In this part I wanted to find out at which biaxial strain in the (0001) plane the density of Al4As3P (R3m) reaches 3.41 g/cm³, within 0.02 g/cm³. To answer this I ran calculations with LDA in CP2K. I could only run the calculations at -3, -1.5, 0, +1.5 and +3 %.

I began with a run at 0 %, which gave 3.48 g/cm³.

The value so far was too high. Since stretching a crystal usually lowers its density, I moved to +3 %, which gave 3.32 g/cm³.

A linear estimate from the last two runs put the target at about +1.3 %. I could not use that value exactly, so I ran +1.5 % instead and obtained 3.40 g/cm³.

Because this result is within the tolerance of the target, I did not need any further runs.